Calculations with SevenNet-0 in SevenNet are used to determine the biaxial strain in the (0001) plane at which the density of Ga2InN3 (R3) equals 6.15 g/cm³, within 0.02 g/cm³. The settings at which a calculation may be performed are restricted to -2.4, -1.2, 0, +1.2 and +2.4 %.

The search is begun at −2.4 %, where 6.46 g/cm³ is found. It is known that stretching a crystal usually lowers its density. With the current value too high, the setting is therefore moved to −1.2 %, and 6.36 g/cm³ is obtained. If the last two points are joined by a straight line, the target is met at roughly +1.3 %. At +1.2 %, the nearest setting that can be used, the result is 6.16 g/cm³. This is within the tolerance, and the search is ended.